## Adjusting the biaxial strain in the (100) plane to set the maximum zone-centre phonon frequency without LO shift of TiO2 (I4_1/amd)

Calculations with r2SCAN in the unnamed code were made to find at which biaxial strain in the (100) plane the maximum zone-centre phonon frequency without LO shift of TiO2 (I4_1/amd) would come to 694.6 cm⁻¹, with a tolerance of 3.0 cm⁻¹. Only the settings -3, -2, -1 and 0 % were open to calculation.

The value obtained in the first run, at -2 %, was 671.5 cm⁻¹. As the result lay below the target and the direction was not yet known, a second run was made at -1 %. This gave 649.7 cm⁻¹. A linear estimate from the last two runs placed the target near -3.1 %. The run was made at the nearest available setting, -3 %, and gave 696.6 cm⁻¹. This lay within the tolerance of the target, and the search ended there after three runs.